# Finding the pressure that gives Li2S (antifluorite) a chosen change in volume per atom

The question: at which pressure does the change in volume per atom of Li2S (antifluorite) reach -15.579 %, within 0.700 %? Calculations with PBEsol in VASP answer it. Only the settings 5, 10, 15 and 20 GPa are open to us.

First run: at 5 GPa, the result is -9.272 %.
The search starts at the edge of the range of settings. That first value is already too high. So every remaining candidate lies on one side. Next comes 15 GPa. The result is -20.281 %.
Draw a straight line through the last two results. It meets the target near 10.7 GPa. We run the nearest setting, 10 GPa, and get -15.564 %.
The result is close enough to -15.579 %. The search is complete after three runs.